Searching among crystals that contain gallium for a prescribed minimum direct gap

Which of 12 crystals that contain gallium attains a minimum direct gap of 0.814 eV, within a tolerance of 0.100 eV? Candidates are calculated in turn, at the optB88-vdW level in SIESTA. The geometries used here are those obtained from an earlier relaxation with PBE.

Each candidate's mean atomic mass is known from the outset and appears in the table that follows.

| candidate | structure | mean atomic mass (u) |
|---|---|---|
| AlGa5N6 | P31m | 38.30 |
| Al2Ga3P5 | R3m | 41.80 |
| Al5GaAs6 | P31m | 54.51 |
| ScGaBN3 | P3m1 | 27.92 |
| Al2GaP3 | Cc | 36.10 |
| Al5GaN6 | P31m | 24.06 |
| GaInBN3 | P3m1 | 39.56 |
| ScAl2Ga3N6 | Cm | 32.68 |
| Al5GaP6 | P31m | 32.54 |
| ScGaIn2O6 | R3 | 44.03 |
| BaLaGaO4 | I4mm | 58.57 |
| Al5GaSb6 | P31m | 77.93 |

Earlier results for crystals that contain gallium show that those with a higher mean atomic mass mostly have a smaller minimum direct gap, and this guides the choice of candidate.

First in line is Al5GaP6, with a calculated minimum direct gap of 2.216 eV.

The next candidate, Al5GaAs6, has a higher mean atomic mass, namely 54.51 u, since the last result was too high. Its value is 1.498 eV.

The two most recent results, taken as lying on a straight line, indicate a mean atomic mass of approximately 75.44 u. Al5GaSb6, with 77.93 u, is closest to this and yields 0.809 eV.

This is the crystal that was looked for, and no further candidates need be examined.